Setting the in-plane stress of ZnCd3S4 (P3m1) by biaxial strain in the (0001) plane

The aim is to find the biaxial strain in the (0001) plane at which ZnCd3S4 (P3m1) has an in-plane stress of -1.4 GPa within 0.3 GPa, using LDA calculations in VASP. Runs are available only at -2.4, -1.2, +1.2 and +2.4 %.

The search starts at +2.4 %, where the value is 2.4 GPa. The current value is too high, and more stretching needs more tensile stress. This points to +1.2 % as the next setting. It gives 1.3 GPa.

A linear estimate from the last two runs puts the target near -1.7 %. The closest setting available is -1.2 %, and it yields -1.3 GPa. This meets the target of -1.4 GPa within the allowed deviation. No further runs are needed.